# Cadmium-doped crystals: picking one by its change in volume per atom

Our task is to find, among 13 cadmium-doped crystals, a crystal with a change in volume per atom of -0.6 %, within 0.1 %. Each candidate gets its own MACE-MPA-0+D3(BJ) calculation in MACE. The table below collects the distance to the site's neighbours of each candidate, as earlier calculations give it.

```
candidate    crystal structure                                                                defect  mean distance to neighbours (Å)
Na2S                      Pnma                                            Cd-doped, cell of 24 atoms                           2.7313
PbBi2Sb2Te7               P3m1                                            Cd-doped, cell of 36 atoms                           3.0659
ScGaN2                    R-3m                                            Cd-doped, cell of 28 atoms                           2.3178
Zn2GaNO2                Cmc2_1                                            Cd-doped, cell of 36 atoms                           2.1921
As2S3                   P2_1/c                                            Cd-doped, cell of 40 atoms                           2.5699
In3AgP2Se2               P-4m2                                            Cd-doped, cell of 32 atoms                           2.5665
MnAlFe2                   Immm  Cd-doped, +0.75% biaxial strain in the (100) plane, cell of 32 atoms                           2.5522
Al4Se3S                   P3m1    Cd-doped, +3% biaxial strain in the (0001) plane, cell of 32 atoms                           2.6351
SrAl4O7                   C2/c                                            Cd-doped, cell of 48 atoms                           2.1581
AlGa3In2N6                  Cm                                            Cd-doped, cell of 24 atoms                           2.2161
InCuO2                    R-3m                                            Cd-doped, cell of 28 atoms                           2.3220
Cs2AgBiBr6               Fm-3m                                            Cd-doped, cell of 40 atoms                           2.7970
GaInAs2                    R3m                                            Cd-doped, cell of 28 atoms                           2.6056
```

Among cadmium-doped crystals, a larger distance to the site's neighbours mostly goes with a smaller change in volume per atom, judging by earlier results. That guides our choice here.

Our first calculation, for Cd-doped AlGa3In2N6, gives a change in volume per atom of 0.5 %. That lands too high. We choose Cd-doped MnAlFe2, which has a larger distance to the site's neighbours of 2.5522 Å, and get 1.2 %. For Cd-doped MnAlFe2, the value drifts away from the target, which tells us distance to the site's neighbours is not the only thing that counts. We carry on with the search. Since we're above the target, we try Cd-doped PbBi2Sb2Te7, with its larger distance to the site's neighbours of 3.0659 Å. It gives -0.6 %. That is the one we want, so we stop the search after three runs.